The task is to find the biaxial strain in the (0001) plane at which the volume per atom of CdHg4S5 (R3m) reaches 25.026 Å³, within 0.030 Å³. Calculations with PBEsol in the unnamed plane-wave code answer it. Settings are fixed in advance. They are -2.4, -1.6, -0.8 and 0 %, and runs are possible at these only.

The search starts at 0 %. The result is 25.225 Å³.

The value so far is too high. It is known that stretching a crystal usually gives it more volume. The next setting is therefore -0.8 %. It gives 25.012 Å³.

This lies within the tolerance. The search took two runs.